### Strain along [100] under uniaxial stress as a control parameter for the density of GaInN2 (Cm)

This section describes a search for the strain along [100] under uniaxial stress that brings the density of GaInN2 (Cm) to 6.34 g/cm³, with a tolerance of 0.01 g/cm³. All runs use PBE in VASP. No setting other than -1.5, 0, +1.5 and +3 % can be used in a run.

At 0 %, a value of 6.38 g/cm³ is obtained in the first run.

So far the result is too high. It is known that stretching a crystal usually lowers its density. The search is therefore moved to +1.5 %, and 6.34 g/cm³ is obtained.

This is within the tolerance around the target of 6.34 g/cm³, and the search is ended after two runs.